Here is how I found the strain along [001] under uniaxial stress at which Zr2HfTiSi4 (Pm) has a transverse strain of -0.44 %, to within 0.04 %. All runs were done with PET-OMat-S in UPET. The settings open to us are -2, -1, +1 and +2 %, and no other values can be run.

I started at +1 % and got -0.22 %.

Since the value was too high and a crystal that is stretched in one direction usually shrinks across it, the sensible next step was +2 %. It gave -0.43 %.

Since this lies within the tolerance, the search was complete after two runs.